Finding the biaxial strain in the (001) plane that gives ScAlInN3 (I4mm) a wanted density

Our aim is to tune the biaxial strain in the (001) plane until the density of ScAlInN3 (I4mm) equals 5.720 g/cm³ within 0.005 g/cm³, with every step computed using PBEsol in VASP. The settings available for the runs are limited to 0, +0.5, +1 and +1.5 %.

Starting at 0 %, we obtain 5.818 g/cm³. The result up to this point is too high. It is known that stretching a crystal usually lowers its density, so the setting has to be shifted accordingly, and with +0.5 % the calculation gives 5.785 g/cm³. A linear estimate from the last two runs places the target at roughly +1.48 %, so the next run is at the nearest available setting, +1.5 %. It gives 5.717 g/cm³. This meets the target of 5.720 g/cm³ within the tolerance, and so the search is finished.

All of the calculations mentioned above appear in the table below, listed in the order in which they were run.

```
strain (%),density (g/cm³)
0,5.818
0.5,5.785
1.5,5.717
```